The question was at which biaxial strain in the (001) plane the effective electron mass of Si3Ge3N8 (C2) reaches 0.390 mₑ, within 0.008 mₑ. I answered it with PBEsol calculations in VASP. For the setting itself, the options are limited to -3, -1.5, 0, +1.5 and +3 %.

The run at 0 % came first, with 0.371 mₑ. Since the value was too low and a single run gives no direction, I tried -3 % next and got 0.505 mₑ. With the target between the values at -3 % and 0 %, the next setting was -1.5 %, which gave 0.413 mₑ. Neither of the adjacent settings -1.5 % and 0 % gets within the tolerance, although 0.390 mₑ lies between what they give. The best of them is 0 %, with 0.371 mₑ. By linear interpolation the target would be reached at about -0.7 %, which is not one of the available settings.